The goal is a mean nearest-neighbour distance of 2.4501 Å for MgNb2S4 (Pnnm), within 0.0010 Å. We look for the thickness of a film with (100) faces that gives it. The runs use PBEsol in the unnamed code. There are runs at 5.7, 8.6, 11.5 and 14.3 Å. Those are the only settings we can use.

At 5.7 Å, the first run gives 2.4312 Å. At the extreme setting used first, the computed value is too low. The remaining settings lie on a single side, and 11.5 Å is taken next. It gives 2.4477 Å. The value improved but has not reached the target. So we continue to 14.3 Å, which gives 2.4505 Å. That is close enough to the target. The search took three runs.